Tuning the density of NaNbO3 (R3m) through the biaxial strain in the (0001) plane

At which biaxial strain in the (0001) plane does NaNbO3 (R3m) attain a density of 4.330 g/cm³ within 0.006 g/cm³? I address this question with PBEsol in VASP. For this question I was limited to 0, +0.8, +1.6 and +2.4 %.

I start at +2.4 % and obtain 4.293 g/cm³. At this point my result was too low. It is known that stretching a crystal usually lowers its density, so the next setting I chose was +1.6 %, and it yielded 4.333 g/cm³. The result agrees with 4.330 g/cm³ within the tolerance, which concluded the search. In total I made two runs.